The target is an effective electron mass of 0.428 mₑ, with a tolerance of 0.010 mₑ, and the candidates are 12 crystals that contain tin. Their effective electron mass is calculated one by one with PBEsol in SIESTA 5.4.2.

Earlier calculations provide the minimum direct gap of each candidate, and the table below summarises them.

| candidate | structure | minimum direct gap (eV) |
|---|---|---|
| SrAl2SnO6 | R32 | 0.5 |
| MgAl4SnN6 | Cm | 2.5 |
| Sr2ZrSnO6 | P4/m | 3.5 |
| CdHgSn2Te4 | Cm | 0.6 |
| LiAlSn2O6 | R3 | 2.3 |
| SrLa2SnO6 | P2_1/c | 1.5 |
| WSnO5 | Pmc2_1 | 0.6 |
| Hf2SiSnO8 | Imm2 | 2.3 |
| SnSiO4 | P-3m1 | 1.2 |
| SnSiO4 | Pc | 2.5 |
| Sr2HfSnO6 | P4/m | 3.8 |
| SiGeSnO6 | P2 | 2.6 |

Earlier results suggest a useful rule for crystals that contain tin: where the minimum direct gap is larger, the effective electron mass is mostly larger as well. The search followed this rule in choosing candidates.

1. The first candidate is Sr2HfSnO6, and its effective electron mass comes out as 0.453 mₑ.
2. With the result too high, Sr2ZrSnO6 is chosen next for its smaller minimum direct gap of 3.5 eV. It gives 0.428 mₑ.

The result agrees with the target of 0.428 mₑ within the tolerance, and the search among the crystals ends here.